# Identification of a crystal with a given band gap from among films with (001) faces

Using r2SCAN in VASP, the band gap is calculated for one candidate after another, in order to find which of 13 films with (001) faces reaches 4.024 eV within 0.200 eV.

For each candidate, the mean nearest-neighbour distance has already been calculated. The values are as follows.

```
candidate      crystal structure    film  mean nearest-neighbour distance (Å)
Zr(001)                      fcc   6.8 Å                               3.1009
Al2Ge2O7(001)               C2/c  13.7 Å                               1.7416
Sr2CuO4(001)              I4/mmm  18.3 Å                               2.0937
AlPt(001)                  P2_13   4.9 Å                               2.5023
RbBSe3(001)               P2_1/c   8.9 Å                               2.3084
Na3SbS4(001)               I-43m  14.2 Å                               2.5581
CaSO4(001)                  Cmcm  10.5 Å                               1.6164
Zr2N(001)                 rutile   6.6 Å                               2.1422
Al4GeO8(001)                C2/m  22.8 Å                               1.7866
YN(001)                rock salt   7.4 Å                               2.3714
AgPbAsS3(001)             P2_1/c   3.6 Å                               2.3938
NbInO4(001)                 P2/c   7.7 Å                               1.9297
TiGeO4(001)               P2_1/c   7.4 Å                               1.8426
```

The choice is guided by earlier results for films with (001) faces: where the mean nearest-neighbour distance is larger, the band gap mostly takes a smaller value. The first candidate is AlPt(001), whose band gap comes out as 0.000 eV. The value is too low. Taking CaSO4(001) next, whose mean nearest-neighbour distance is 1.6164 Å and thus smaller, gives 6.324 eV. The last two results suggest, by a linear estimate, a mean nearest-neighbour distance of about 1.9386 Å. NbInO4(001) is closest among those left, at 1.9297 Å. It yields 3.076 eV. The last two results, joined by a straight line, point to a mean nearest-neighbour distance of about 1.8383 Å. The nearest candidate left is TiGeO4(001) (1.8426 Å), which gives 2.311 eV. The value for TiGeO4(001) departs from the target, contrary to expectation from the mean nearest-neighbour distance. Other factors evidently play a part. The search proceeds. Since the value is too low, a candidate with a smaller mean nearest-neighbour distance is chosen, namely Al2Ge2O7(001) (1.7416 Å). The calculation gives 4.124 eV. This crystal therefore satisfies the condition, and the search ends after five runs.